# Screening films with (0001) faces for a target surface energy

To find a surface energy of 0.94 J/m² within 0.04 J/m² among 10 films with (0001) faces, candidates are calculated one at a time with SevenNet-l3i5+D3(BJ) in SevenNet 0.13.0. From earlier calculations, the candidates have the following mean nearest-neighbour distances.

```
candidate	crystal structure	film	mean nearest-neighbour distance (Å)
In2O3(0001)	R-3c	7.3 Å	2.0811
BeF2(0001)	P3_121	10.6 Å	1.5160
Al2O3(0001)	R-3c	10.8 Å	1.8078
Si3N4(0001)	P6_3/m	7.3 Å	1.6768
Y2O3(0001)	R-3c	14.9 Å	2.1995
Ga2O3(0001)	R-3c	4.5 Å	1.8337
ScInO3(0001)	R-3	14.5 Å	2.0760
AlGaO3(0001)	R-3	8.9 Å	1.8614
SrCd2P2(0001)	P-3m1	22.0 Å	2.7087
La2O3(0001)	P-3m1	6.2 Å	2.4216
```

Among films with (0001) faces, a larger mean nearest-neighbour distance has mostly gone with a lower surface energy in earlier results. The choice is guided by this.

We start with In2O3(0001), whose surface energy comes out as 1.23 J/m². Being too high, the result calls for a larger mean nearest-neighbour distance. Y2O3(0001), with 2.1995 Å, gives 1.58 J/m². Contrary to the rule of thumb, the result moved away from the target with Y2O3(0001). Factors other than the mean nearest-neighbour distance play a role, and we go on. A larger mean nearest-neighbour distance should lower the result, so La2O3(0001) (2.4216 Å) is calculated next, giving 0.92 J/m². This crystal matches the target of 0.94 J/m² within tolerance and is the one sought, found after three runs.